Picking one of the films that contain tellurium by its work function

The task is to find which of 16 films that contain tellurium has a work function of 4.27 eV, within 0.06 eV. The work function is calculated one candidate at a time with PBEsol in the unnamed plane-wave code. The table below lists the mean nearest-neighbour distance for each candidate, as known from earlier calculations.

```
candidate          crystal structure                     film  mean nearest-neighbour distance (Å)
PtTe(10-10)                NiAs type                   14.6 Å                                2.766
NiTe(11-20)                NiAs type                    9.9 Å                                2.526
Hf5Ge3Pb2Te5(100)                  –  10 Å, Pb at the surface                                2.858
ScTe(11-20)                NiAs type                   10.1 Å                                2.834
Sb4Te3Se3(010)                  C2/m                    6.2 Å                                2.743
PbTe(11-20)                NiAs type                    6.7 Å                                3.145
Cr2Te3(11-20)                    R-3                    6.8 Å                                2.624
Cu2GeTe3(010)                   Imm2                   12.6 Å                                2.509
ZrInAgTe3(010)                P2_1/m                    6.1 Å                                2.800
In2Te(110)                      C2/m                   12.4 Å                                2.960
TlCu2Te2(100)                 I4/mmm                    3.9 Å                                2.591
Tl2HgSiTe4(001)                I-42m                    7.0 Å                                2.771
Cu2GeTe2Se(010)                    –  13 Å, Se at the surface                                2.438
ReTeS(001)                     F-43m                    5.0 Å                                2.441
Ge2BiSbTe5(010)                   Cm                    9.1 Å                                2.801
La4InTe3(100)                 I4/mmm                    9.6 Å                                3.136
```

The choice is guided by earlier results for films that contain tellurium: in those, a larger mean nearest-neighbour distance mostly came with a smaller work function.

I started with ZrInAgTe3(010), which gives 4.73 eV. This is more than the target, which points toward a larger mean nearest-neighbour distance. In2Te(110), with 2.960 Å, gives 4.22 eV. This crystal is the answer, since its result is within the tolerance of the target.